Among 9 crystals that contain titanium, we looked for a crystal with an effective electron mass of 2.11 mₑ, within 0.06 mₑ. Each candidate was calculated separately with GLLB-SC in GPAW 26.7.0. Structural relaxation had been carried out earlier with PBE, and the relaxed structures were used as given. Earlier calculations had given the band gap for every candidate. The values were as follows.

```
candidate	band gap (eV)
TiSn3TeS7 (R3m)	0.42
TiSn3O8 (Immm)	3.92
BaTiH2Se2 (Pmm2)	1.17
BaTiO3 (cubic perovskite)	3.64
TiO2 (P3_121)	5.73
Ba2HfTiO6 (Fm-3m)	4.62
TiSi5C6 (P3m1)	1.76
BaTiH2S2 (Pmm2)	1.27
TiO2 (Pnma)	5.28
```

The choice of the next candidate followed earlier results for crystals that contain titanium, in which a larger band gap was mostly accompanied by a larger effective electron mass.

TiSn3O8 was taken first, and its effective electron mass came out at 0.34 mₑ.

With the result too low, we chose TiO2 (Pnma), whose band gap of 5.28 eV was larger. Its calculation gave 2.53 mₑ.

A straight line through the last two results put the target at a band gap of about 5.02 eV. Of the candidates left, Ba2HfTiO6 came nearest, at 4.62 eV, and it gave 0.89 mₑ.

The search was closed after three runs without a result. Judging by the computed values and the rule used to choose candidates, the wanted band gap lay between 4.62 eV and 5.28 eV. None of the untried candidates had a band gap in that interval. TiO2 (Pnma)'s value of 2.53 mₑ was the closest one reached.